## Matching a required mean nearest-neighbour distance within a set of crystals that contain tin

I ask which of 11 crystals that contain tin has a mean nearest-neighbour distance of 2.472 Å, within 0.030 Å, and calculate the mean nearest-neighbour distance one candidate at a time with LDA in SIESTA.

Each candidate's mean atomic mass is known in advance, as listed in the following table.

| candidate | structure | mean atomic mass (u) |
|---|---|---|
| CuAuPt4Sn2 | Amm2 | 159.78 |
| SrCaSn2O6 | P4/mmm | 46.11 |
| Ge2Sn2TeSe3 | Pm | 93.40 |
| Ta4Ge3Sn2C3 | P3m1 | 101.26 |
| HfSnSO | P3m1 | 86.31 |
| CuAu2Sn | P4mm | 144.05 |
| GeSnTeS | Amm2 | 87.75 |
| Ge3Sn3Te3Se2S | Cm | 95.57 |
| Ni6MoSn | P2_1/m | 70.85 |
| MgSnO3 | R32 | 38.20 |
| MnSnH3 | Cmcm | 35.33 |

Earlier results for crystals that contain tin show that those with a higher mean atomic mass mostly have a larger mean nearest-neighbour distance. I use this trend to guide the choice of the next candidate. A first calculation for Ge2Sn2TeSe3 yields 2.709 Å. With the result above the target, I move to Ni6MoSn, whose mean atomic mass of 70.85 u is lower. The calculation gives 2.462 Å. This crystal matches the target of 2.472 Å within the tolerance, so it is the one I was looking for. The search took two runs.